The target is a band gap of 5.6 eV, within 0.2 eV, and the candidates are 9 crystals that contain oxygen. Calculations with G0W0@r2SCAN in VASP are run for one of them at a time. Before these calculations, the structures had been relaxed with a different method, HSE06+D3.

For every candidate we already have the mean atomic mass, and the table gives it.

| candidate | mean atomic mass (u) |
|---|---|
| HC5SIO (P2_1/c) | 26 |
| HgO (Pnma) | 108 |
| H2C4NO (P2_1/c) | 10 |
| CSO (R3m) | 20 |
| RuO4 (C2/c) | 33 |
| CaCl2O4 (Ccce) | 25 |
| CO2 (rutile) | 15 |
| FeC5O5 (C2/c) | 18 |
| SO2 (Aea2) | 21 |

Earlier results for crystals that contain oxygen show that those with a higher mean atomic mass mostly have a smaller band gap, and this guides the choice.

1. Our first choice is CaCl2O4. The result is 5.9 eV.
2. Since the value is too high, we pick a candidate with a higher mean atomic mass. That is RuO4, at 33 u, which yields 5.6 eV.

This is the crystal we were looking for, and the search ends here.